For TiPtGe (half-Heusler), I need the share of Pt replaced by Ni that brings the density to 8.5 g/cm³, within 0.2 g/cm³. The runs use PBEsol in the unnamed plane-wave code. My choice is limited to 0, 25, 50, 75 and 100 %.

Starting point 0 %. Result: 10.1 g/cm³. I started at one end of the available settings and the value was too high. Every remaining setting lies on one side. With 50 % the value is 8.6 g/cm³. This is close enough to 8.5 g/cm³. The search ends after two runs.